For AlAs (zinc blende), the pressure is varied until the lattice parameter a equals 5.5610 Å within 0.0070 Å. All runs use PBE+D3 in VASP. Only the settings 0, 2, 4 and 6 GPa can be used for runs.

The search begins at 0 GPa, which gives 5.6984 Å. The value so far is too high. Since pressure usually shortens the lattice parameters, 2 GPa was run next. It gave 5.6478 Å. A linear estimate from the last two runs puts the target near 5.4 GPa. The closest setting available is 6 GPa, which gives 5.5614 Å. The target is reached within the tolerance, and the search is stopped.